The aim of this search is a density of 2.53 g/cm³ within 0.60 g/cm³ among 14 crystals of two elements. The density of each candidate was calculated individually with LDA in VASP 6.6.1.

The following table lists the mean atomic mass of each candidate, which was known before the search.

| candidate | structure | mean atomic mass (u) |
|---|---|---|
| CrB | Cmcm | 31 |
| ZnRe2 | fluorite | 146 |
| AgCl | P6_3/mmc | 72 |
| Sb2O3 | Fd-3m | 58 |
| Zr3Cu | Cu3Au type | 84 |
| SrAl4 | I4/mmm | 39 |
| AuPd | WC type | 152 |
| AlFe3 | Fm-3m | 49 |
| SrBe3 | Cu3Au type | 29 |
| Ti2Sn | P6_3/mmc | 71 |
| B6As | R-3m | 20 |
| NaH | NiAs type | 12 |
| TaTc | CsCl type | 139 |
| LiMg | CsCl type | 16 |

Earlier results for crystals of two elements show that those with a higher mean atomic mass mostly have a higher density. I used this to guide the choice of the next candidate.

The density of TaTc, the first candidate, is 14.96 g/cm³. The value is above the target. Moving to a lower mean atomic mass, I calculated LiMg, whose mean atomic mass is 16 u, and found 1.39 g/cm³. A straight line through the last two results puts the target at a mean atomic mass of about 26 u. Of the remaining candidates, SrBe3 comes nearest (29 u), and it gives 2.67 g/cm³. This crystal is therefore the one I was looking for.